The aim is to find the strain along [001] under uniaxial stress at which TiC (rock salt) has a transverse strain of −0.149 %, to within 0.030 %. Runs are made with MACE-MPA-0 in MACE. The calculations are limited to -2, -1, +1 and +2 %, and no other settings are possible.

Starting at −2 %, the value comes out as 0.321 %. So far the result is too high. From physics we know that a crystal that is stretched in one direction usually shrinks across it. Following that, the next run is at −1 %, which gives 0.158 %. The linear estimate from the last two runs is about +0.9 %. The nearest setting that can be used is +1 %. It gives −0.151 %. This is within the tolerance, so the search stops here.